Calculations with SevenNet-l3i5, performed with SevenNet, are used to establish at which biaxial strain in the (001) plane the mean nearest-neighbour distance of Ba2ZrHfO6 (Fm-3m) comes to 2.249 Å within 0.002 Å. The settings open to calculation are restricted to -3, -2, -1 and 0 %.

The starting point is 0 %, for which 2.280 Å is found. Because the current result is too high and stretching a crystal usually moves its atoms apart, the search proceeds to −2 %. The value found there is 2.248 Å.

Since this falls within the tolerance, the search is complete, two runs having been made. Interpolation between the runs places the exact value of 2.249 Å at about −1.94 %.